Which of 13 films that contain strontium has an ionisation energy of 3.511 eV, within 0.200 eV? To answer this, the ionisation energy is calculated candidate by candidate at the HSE06 level using VASP. The geometries used here were obtained from earlier relaxations with PBE.

The band gap of each candidate, known from earlier calculations, is listed below.

```
candidate,crystal structure,film,band gap (eV)
SrMg2N2(11-20),P-3m1,3.6 Å,1.270
SrSb2O6(11-20),P-31m,10.7 Å,3.578
SrCaTeS(11-20),R3m,11.0 Å,2.437
SrZrO3(100),Pnma,8.8 Å,5.027
SrZn2As2(11-20),P-3m1,8.5 Å,1.474
Sr3Cl2F4(111),–,"10 Å, Cl at the surface",6.791
Sr3Ca6BiSb2P3(110),–,"9 Å, Sb at the surface",0.821
Sr3H2F4(111),–,"10 Å, H at the surface",5.353
Sr3H4Cl2(111),–,"10 Å, Cl at the surface",3.075
SrCaAl4Si4(11-20),–,"8 Å, Sr at the surface",0.773
SrF2(111),–,"10 Å, F at the surface",8.104
SrCeO3(11-20),P3m1,9.6 Å,3.575
SrCO3(001),Pnma,12.7 Å,4.928
```

Among films that contain strontium, previous calculations show that a larger band gap generally accompanies a higher ionisation energy. The selection is informed by this correlation. For the first candidate, Sr3Cl2F4(111), the calculated ionisation energy is 9.602 eV. The result is above the target, so SrCaAl4Si4(11-20), with a smaller band gap of 0.773 eV, is calculated next and gives 3.688 eV. Agreement with 3.511 eV is achieved within the tolerance, identifying this crystal as the one sought.